To locate the biaxial strain in the (001) plane giving a band gap of 2.31 eV (within 0.01 eV) for HfSnO4 (Cmmm), a series of PBEsol calculations was run in VASP. The grid of settings comprised -2.25, -1.5, -0.75 and 0 % only.

A first calculation was made at -0.75 % and gave 2.35 eV. A second run was needed to determine the direction, because the value was too high. At 0 % it gave 2.29 eV. The search ended without a suitable setting. The results for the neighbouring settings -0.75 % and 0 % bracketed the target of 2.31 eV, yet both lay outside the tolerance. Of the two, 0 % came closest, giving 2.29 eV, and a straight line between them reached the target at roughly -0.25 %.